This section reports on a search among 13 crystals of 5 elements for one with a formation energy of -0.3589 eV/atom, with a tolerance of 0.0700 eV/atom. Each candidate is calculated in turn with PBE in VASP. The candidates and their volumes per atom, as known from earlier calculations, are summarised below.

```json
[
  {"candidate": "Zn2Al2GaInO8 (Pm)", "volume per atom (Å³)": 11.05},
  {"candidate": "LiAlSiGeO6 (C2)", "volume per atom (Å³)": 10.55},
  {"candidate": "RbKLa2Sn4O12 (I4/mmm)", "volume per atom (Å³)": 13.98},
  {"candidate": "BaZrAl4Si3Ge (Pm)", "volume per atom (Å³)": 21.29},
  {"candidate": "YScAlInN4 (Pmm2)", "volume per atom (Å³)": 12.24},
  {"candidate": "Zn4SiGe2SnN8 (P1)", "volume per atom (Å³)": 11.95},
  {"candidate": "MgZnCdPbTe4 (Cm)", "volume per atom (Å³)": 35.82},
  {"candidate": "AlGa3In2As3P3 (P1)", "volume per atom (Å³)": 23.97},
  {"candidate": "TiNbAl4CuRu (Pmm2)", "volume per atom (Å³)": 15.23},
  {"candidate": "CsRbSnBrCl5 (Imm2)", "volume per atom (Å³)": 33.93},
  {"candidate": "Mg2Zn2SiSnO8 (Imm2)", "volume per atom (Å³)": 10.91},
  {"candidate": "NaTiAgWO6 (R3)", "volume per atom (Å³)": 11.85},
  {"candidate": "AlGa2In2SbAs4 (Cm)", "volume per atom (Å³)": 27.14}
]
```

Among crystals of 5 elements, earlier results indicate that a larger volume per atom mostly goes with a higher formation energy. The selection of candidates is guided accordingly.

The search started from Mg2Zn2SiSnO8, for which the calculated formation energy is -2.0687 eV/atom.

Because the result is too low, a candidate with a larger volume per atom followed, namely AlGa3In2As3P3 with 23.97 Å³. The calculated value is -0.3463 eV/atom.

The target is thus met by AlGa3In2As3P3, at -0.3463 eV/atom.